For CoSbS (P2_13), the density should be 6.981 g/cm³, within 0.040 g/cm³. Which share of Sb replaced by As gives this? PET-OMat-S+D3(BJ) calculations in UPET are used to find out. We can run the calculation at 0, 25, 50, 75 and 100 % only.

First run: 75 %. Result: 6.777 g/cm³.

The result is too low. To find which way to go, the next run is at 100 %. It gives 6.573 g/cm³.

A linear estimate from the last two runs gives about 50 %. The closest setting we can use is 50 %. The result is 6.977 g/cm³.

The value lies within the tolerance, so we stop.

The table gives every run from above, in the order of calculation.

| share replaced (%) | density (g/cm³) |
|---|---|
| 75 | 6.777 |
| 100 | 6.573 |
| 50 | 6.977 |